Crystals that contain magnesium: search by volume per atom

Among 9 crystals that contain magnesium, a crystal is sought whose volume per atom is 12.29 Å³ ± 0.70 Å³. Candidates are calculated one by one with PET-MAD-S 1.6+D3(BJ) in UPET.

The mean atomic mass of each candidate, known beforehand, is given in the table.

```json
[
  {"candidate": "MgAg2GeTeS3 (Cc)", "mean atomic mass (u)": 67.06},
  {"candidate": "MgCl2 (Pmma)", "mean atomic mass (u)": 31.74},
  {"candidate": "MgZn4Se4S (Imm2)", "mean atomic mass (u)": 63.38},
  {"candidate": "MgO (P4_2/mnm)", "mean atomic mass (u)": 20.15},
  {"candidate": "MgZnCd4Te6 (Cm)", "mean atomic mass (u)": 108.74},
  {"candidate": "MgCl2 (Cmcm)", "mean atomic mass (u)": 31.74},
  {"candidate": "Mg2GeO4 (P-3m1)", "mean atomic mass (u)": 26.46},
  {"candidate": "MgZn2CdTe4 (Pm)", "mean atomic mass (u)": 97.23},
  {"candidate": "MgZn4Se2S3 (R3m)", "mean atomic mass (u)": 53.99}
]
```

For crystals that contain magnesium, earlier results indicate that the volume per atom is mostly larger where the mean atomic mass is higher. The search uses this as a guide.

Calculation begins with MgAg2GeTeS3, which gives 23.70 Å³.

Since the value lies above the target, MgO is chosen for its lower mean atomic mass of 20.15 u. It yields 12.21 Å³.

The tolerance is met, and this crystal is the one looked for. The search took two runs.